**Finding the biaxial strain in the (0001) plane that gives AlGa7N8 (P3m1) a chosen volume per atom**

For AlGa7N8 (P3m1), the volume per atom should reach 11.771 Å³, within 0.040 Å³. The biaxial strain in the (0001) plane needed is found with MACE-MPA-0 in MACE. The choice is limited to -2, -1, 0, +1 and +2 %, since runs are possible only there.

The first run, at 0 %, gives 11.559 Å³. The value so far is too low. Since stretching a crystal usually gives it more volume, the next setting is +2 %, which gives 11.942 Å³. By a straight line through the last two points the target lies at about +1.1 %. The run at +1 %, nearest to it, gives 11.751 Å³. That is close enough to 11.771 Å³. The search needed three runs in all.